**Which of the crystals that contain gallium meets the density requirement**

The goal is a density of 11.24 g/cm³, within 0.20 g/cm³, and the candidates are 12 crystals that contain gallium. Calculations with PBEsol in VASP 6.6.1 are done for one candidate at a time. The following table gives the mean atomic mass of every candidate. These values are known beforehand.

\begin{tabular}{lrr}
\hline
candidate & structure & mean atomic mass (u) \\
\hline
ScGa2In3As6 & Cm & 81.5 \\
AlGa5P6 & R3 & 46.8 \\
AlGa5Sb3As3 & R3 & 80.5 \\
Ga4Sb3As & R3m & 89.9 \\
Ga5As2P3 & I-4m2 & 59.1 \\
Al7GaP8 & R3m & 31.6 \\
Sc2GaAuGe2 & Pmm2 & 83.6 \\
LaSc6GaN8 & C2/m & 36.9 \\
Sc2AlGaO6 & R3 & 28.3 \\
ScGaSi2O7 & C2 & 25.7 \\
TaGaAs & C2 & 108.5 \\
Al2Ga2SbP3 & P3m1 & 51.0 \\
\hline
\end{tabular}

In earlier results for crystals that contain gallium, the mean atomic mass and the density mostly rise together, so that a higher mean atomic mass tends to mean a higher density. The candidates are picked with this in mind.

1. The first candidate is Ga5As2P3, and its density comes out at 4.66 g/cm³.
2. Since the value is too low, the next choice is TaGaAs, with a higher mean atomic mass of 108.5 u. The result is 11.35 g/cm³.

This crystal meets the requirement, and the search ends here.